The shear strain between [110] and [001] at which OsSi (CsCl type) reaches a given mean nearest-neighbour distance

The question here is what shear strain between [110] and [001] brings the mean nearest-neighbour distance of OsSi (CsCl type) to 2.527 Å, within 0.003 Å. Runs with PBEsol in GPAW 26.7.0 are used to find it. Within this data set, results can only be looked up at 0, +1.5, +3 and +4.5 %.

At 0 %, the first calculation gives 2.543 Å. The search started at one end of the available settings. That first value is too high, so the remaining candidates all lie on one side, and +3 % comes next. Its result is 2.507 Å. Following a straight line through the two most recent runs, the target would be met at roughly +1.3 %. At +1.5 %, the nearest setting, the result is 2.525 Å. This is within the tolerance, and the search ends after three runs.